The task in this entry is to find, among 11 crystals that contain arsenic, one whose minimum direct gap is 2.7 eV within 0.1 eV. Each candidate is calculated separately with r2SCAN+D3(BJ)-ATM in the unnamed code.

The following table collects the mean nearest-neighbour distances of the candidates, taken from earlier calculations.

| candidate | structure | mean nearest-neighbour distance (Å) |
|---|---|---|
| Ga2InAs3 | P6_3mc | 2.4763 |
| Al7AsP6 | Cm | 2.3684 |
| AlGaIn2AsP3 | Cm | 2.4221 |
| Al2InAsP2 | P3m1 | 2.3968 |
| Al3AsP2 | P3m1 | 2.3767 |
| Al5SbAs4 | Imm2 | 2.4695 |
| Al4B4As3PN4 | P-6m2 | 1.8437 |
| Sn2As2O7 | Fd-3m | 2.0807 |
| Al3AsP2 | Imm2 | 2.3765 |
| In4As3P | Cmm2 | 2.5916 |
| AlGaIn4As6 | Cm | 2.5089 |

Among crystals that contain arsenic, a larger mean nearest-neighbour distance has mostly gone with a smaller minimum direct gap in earlier results. I let this guide which candidate to try.

A first calculation, for In4As3P, gives a minimum direct gap of 0.4 eV. Too low. I therefore pick Sn2As2O7, whose mean nearest-neighbour distance is smaller at 2.0807 Å, and obtain 2.7 eV. This crystal meets the target of 2.7 eV, so the search ends here.